Among 13 antimony-doped crystals, find one with a maximum gap near the Fermi level of 0.44 eV to within 0.05 eV. Each candidate needs its own PBEsol calculation in the unnamed plane-wave code.

We start from known values. Earlier calculations give the distance to the site's neighbours listed here for each candidate.

| candidate | crystal structure | defect | mean distance to neighbours (Å) |
|---|---|---|---|
| In2Si2O7 | Fd-3m | Sb-doped, cell of 44 atoms | 1.9765 |
| PbTe | rock salt | Sb-doped, cell of 32 atoms | 3.1429 |
| ZnSiP2 | I-42d | Sb-doped, cell of 40 atoms | 2.6656 |
| Zn5Be2Se3S4 | R3m | Sb-doped, cell of 42 atoms | 2.4676 |
| Si5Ge7 | C2 | Sb-doped, cell of 36 atoms | 2.6211 |
| ZnAg2SiTe4 | I-4 | Sb-doped, cell of 40 atoms | 2.6162 |
| Si5SnC6 | Cm | Sb-doped, cell of 48 atoms | 2.0631 |
| ZnCdHgTe3 | P1 | Sb-doped, cell of 36 atoms | 2.6476 |
| WTeSe | – | Sb-doped, sheet, cell of 36 atoms | 2.8231 |
| BeCd3S4 | P-43m | Sb-doped, cell of 32 atoms | 2.4048 |
| TaBiO4 | P-1 | Sb-doped, cell of 24 atoms | 2.4268 |
| CdSnO3 | R-3 | Sb-doped, cell of 40 atoms | 2.0300 |
| ZnCd3HgTe5 | Cm | Sb-doped, cell of 30 atoms | 3.0030 |

Among antimony-doped crystals, a larger distance to the site's neighbours mostly goes with a smaller maximum gap near the Fermi level. We use this to choose the next candidate.

The first candidate is Sb-doped ZnCdHgTe3. Its maximum gap near the Fermi level comes out at 0.26 eV.

This is below the target. Next comes Sb-doped ZnAg2SiTe4, whose distance to the site's neighbours is smaller: 2.6162 Å. It gives 0.50 eV.

The result is above the target. We move to Sb-doped Si5Ge7, with a larger distance to the site's neighbours of 2.6211 Å. Its result is 0.44 eV.

That is the crystal we wanted. It took three runs.